**Share of C replaced by N and the lattice parameter a of SiC (zinc blende)**

This section determines the share of C replaced by N at which the lattice parameter a of SiC (zinc blende) reaches 4.373 Å, within 0.002 Å, using PBE calculations in Quantum ESPRESSO. Calculations are available only at the settings 0, 3.7, 6.25 and 12.5 %.

The opening run is made at 6.25 % and gives 4.366 Å. This value is too low, and a single run does not show which direction to take, so a second run is made at 0 %. It gives 4.378 Å. The last two runs, joined by a straight line, point to roughly 2.6 %. At 3.7 %, the closest setting that can be used, the result is 4.370 Å. The search concludes without success. The target of 4.373 Å lies between the values for the adjacent settings 0 % and 3.7 %, and both miss it by more than the tolerance. The closer value, 4.370 Å, belongs to 3.7 %. A linear estimate puts the required setting at about 2.3 %.